# Tuning the band gap of Ge4Sn3Te6Se (Cm) by biaxial strain in the (001) plane

The biaxial strain in the (001) plane at which the band gap of Ge4Sn3Te6Se (Cm) equals 0.41 eV within 0.01 eV is sought. Calculations are carried out with TASK in GPAW. Prior to these calculations, all structures were relaxed with r2SCAN. No setting other than -3, -2, -1 and 0 % can be used in a run.

The initial setting is -3 %, for which the calculation gives 0.35 eV. The first run was made at the extreme setting of the range, and the value obtained there was too low. Only settings on one side remain, so -1 % is run next. It gives 0.57 eV.

A straight line through the last two runs reaches the target at about -2.5 %. The nearest available setting, -2 %, is used next and gives 0.42 eV. With this result inside the tolerance, the search is complete after three runs.